Searching crystals that contain gallium for a target basal-plane lattice thermal conductivity at 300 K

One candidate at a time, PET-OMat-S calculations in UPET 0.3.1 give the basal-plane lattice thermal conductivity at 300 K of 11 crystals that contain gallium, until one reaches 18.8 W/(m K) within 0.8 W/(m K). The candidates and their Debye temperatures, as found in earlier calculations, are these:

\begin{tabular}{lrr}
\hline
candidate & structure & elastic Debye temperature (K) \\
\hline
Al3GaIn2As6 & P3m1 & 302.50 \\
GaInP2 & P3m1 & 338.52 \\
Al3Ga2InP6 & P3m1 & 427.71 \\
AlGa2As2P & I-4m2 & 363.85 \\
GaAlAs2 & R3m & 348.12 \\
Sc2AlGaN4 & I-4 & 566.31 \\
AlGaBAs3 & P3m1 & 384.54 \\
GaAs & wurtzite & 314.18 \\
Ga2InAsP2 & P3m1 & 329.28 \\
Ga4SbAs2P & R3m & 304.38 \\
AlGa2SbAs2 & P3m1 & 299.15 \\
\hline
\end{tabular}

Among crystals that contain gallium, a higher Debye temperature has mostly gone with a higher basal-plane lattice thermal conductivity at 300 K in earlier results, and the search uses this.

1. Starting with Al3Ga2InP6, we obtain a basal-plane lattice thermal conductivity at 300 K of 33.9 W/(m K).
2. This is too high, so a crystal with a lower Debye temperature is next: AlGa2SbAs2, with 299.15 K. It gives 18.4 W/(m K).

The search stops here, since this crystal meets the requirement. It took two runs.